To pin down the pressure at which Ba2SiO4 (Pnma) had a lattice parameter b of 5.90 Å, within 0.01 Å, a series of rigid-ion Morse runs was made in LAMMPS. Only a fixed set of settings was available for the simulations: 0, 2, 4 and 8 GPa.

Starting at 4 GPa, the calculation returned 5.84 Å. The value so far was too low. Since pressure usually shortens the lattice parameters, the next run used 0 GPa, which gave 5.97 Å. Drawing a straight line through the two latest results suggested about 2.2 GPa. The nearest setting, 2 GPa, gave 5.90 Å. The value was within the tolerance of the target, which ended the search after three runs.